For TiSi4C5 (R3m), the biaxial strain in the (0001) plane is adjusted until the calculated band gap lies within 0.01 eV of 0.57 eV. All runs use GFN1-xTB in tblite 0.8.0. Runs can be performed at -2, -1, 0, +1 and +2 %, and at no other setting.

The first run, at 0 %, gives 0.45 eV. The value is below the target. To find which way the setting must move, a second run is made at −2 %, which gives 0.31 eV.

Assuming a straight line through the last two results, the target lies near +1.7 %. The run is made at the closest available setting, +2 %, and gives 0.58 eV. With this result the target of 0.57 eV is reached within the tolerance, and the search stops.